**Finding the pressure at which VMoSn2Se8 (P2/m) reaches a target lattice parameter a**

The lattice parameter a of VMoSn2Se8 (P2/m) depends on the pressure. Runs with LDA in SIESTA are used to find where it comes to 6.74 Å, within 0.01 Å. Runs can only be done at 0, 2, 4 and 6 GPa. Nothing in between is available.

The first run, at 0 GPa, gives 6.79 Å. The value so far is too high. Since pressure usually shortens the lattice parameters, the next run moves to 4 GPa, which gives 6.70 Å.

A straight line through the last two runs reaches the target at about 2.2 GPa. The nearest available setting is 2 GPa, which gives 6.74 Å. The target of 6.74 Å is met within the tolerance, and the search finishes after three runs.